### Screening of crystals of space group I4_1/a that contain oxygen for a given band gap

Calculations with r2SCAN+rVV10 in VASP 6.6.1 are used to find which of 8 crystals of space group I4_1/a that contain oxygen has a band gap of 3.1 eV to within 0.1 eV, treating one candidate at a time. All calculations used structures that had previously been relaxed with PBEsol.

The following table lists the candidates with their previously known mean atomic mass.

```
candidate  mean atomic mass (u)
SrWO4                        56
VInO4                        38
YAsO4                        38
NaReO4                       46
ZrHfO4                       56
YNbO4                        41
YTaO4                        56
YVO4                         34
```

For crystals of space group I4_1/a that contain oxygen, the band gap is mostly larger where the mean atomic mass is higher, according to earlier results. This relation informs the selection.

The first calculation concerns YNbO4. Its band gap comes out at 4.3 eV. As the value is too high, a candidate with a lower mean atomic mass is selected, namely YVO4, with 34 u. Its result is 3.1 eV. This satisfies the tolerance, so the crystal is the one sought. The search required two runs in total.